We are looking for a crystal among 11 crystals of space group P31m whose volume per atom is 22.98 Å³ to within 0.60 Å³. The volume per atom is calculated for one candidate after another, using MACE-MPA-0 in MACE. To guide the search, we can use the mean atomic mass of each candidate, which is already known and given in the table.

\begin{tabular}{lr}
\hline
candidate & mean atomic mass (u) \\
\hline
ZrAlN & 44.1 \\
Ga6PN5 & 43.3 \\
HfAlN & 73.2 \\
Al2Ga3InAs6 & 69.0 \\
Zn6Te5O & 87.2 \\
Si9GeSn2 & 46.9 \\
TiAlN & 29.6 \\
AlGa5N6 & 38.3 \\
Ti5SiC6 & 28.3 \\
ZrTaN & 95.4 \\
Mg3Hg3Se5S & 91.8 \\
\hline
\end{tabular}

For crystals of space group P31m, earlier results show that the mean atomic mass and the volume per atom mostly rise together, so that a higher mean atomic mass goes with a larger volume per atom. We used this trend to pick the next candidate. Our first choice is Ti5SiC6, with a calculated volume per atom of 11.80 Å³. Since we are below the target, we look for a higher mean atomic mass. For Al2Ga3InAs6 it is 69.0 u, and the result is 24.59 Å³. That lies above the target, so we move to Si9GeSn2, which has a lower mean atomic mass of 46.9 u. The calculation gives 22.95 Å³. This crystal fulfils the target of 22.98 Å³. It is the one we were looking for, found after three runs.